This section determines the share of Pd replaced by Ni that brings the volume per atom of FeCoPd (P3m1) to 11.5 Å³ within 0.1 Å³. The calculations use MACE-MPA-0 in MACE. The calculations cover only the settings 0, 33.3, 66.7 and 100 %.

We start the search at 100 %, which gives 11.3 Å³.

An extreme setting starts the search, and its result falls short of the target. This leaves candidates on one side only. Among them, 33.3 % comes next and gives 12.5 Å³.

The results at 33.3 % and 100 % bracket the target. We therefore calculate at 66.7 %, between them, and find 11.9 Å³.

The search ends without a setting inside the tolerance. The results for 66.7 % and 100 %, which are adjacent, bracket the target 11.5 Å³. Of these, 100 % comes closest and gives 11.3 Å³. Interpolating linearly between them yields about 89 % for the target.

The following table lists every run described above, in the order in which it was made.

```
share replaced (%),volume per atom (Å³)
100,11.3
33.3,12.5
66.7,11.9
```